### Finding the share of Hg replaced by Zn that gives Hg3Te2S (P3m1) a target lattice parameter a

Find the share of Hg replaced by Zn for which the lattice parameter a of Hg3Te2S (P3m1) is 4.4894 Å, to within 0.0070 Å. The lattice parameter a comes from r2SCAN calculations in VASP. The available settings are 0, 11.1, 44.4, 77.8 and 100 %. There are no runs at any other setting.

Starting point: 0 %, which gives 4.5045 Å.

Too high at an extreme setting means the search can only move one way. The next run uses 11.1 % and returns 4.4671 Å.

So the target of 4.4894 Å is bracketed by the neighbours 0 % and 11.1 %, yet both fall outside the tolerance. That ends the search with no setting found. 0 % is closest, giving 4.5045 Å. On a straight line between the two, the target would sit at about 4 %.